The aim is to find the strain along [111] under uniaxial stress at which In4As3P (P-43m) attains a mean nearest-neighbour distance of 2.5898 Å (tolerance 0.0006 Å). Calculations with MS2 in VASP are used to answer this. The admissible settings are limited to -0.8, 0, +0.8 and +1.6 %.

The search begins at +0.8 %, which gives 2.5991 Å. At this stage the result is too high. It is known that stretching a crystal usually moves its atoms apart. The search therefore moves to 0 %, where the value is 2.5960 Å. Because the previous step fell short, the search proceeds further, to -0.8 %. The value obtained is 2.5899 Å. The value is sufficiently close to the target of 2.5898 Å, and the search is complete after three runs.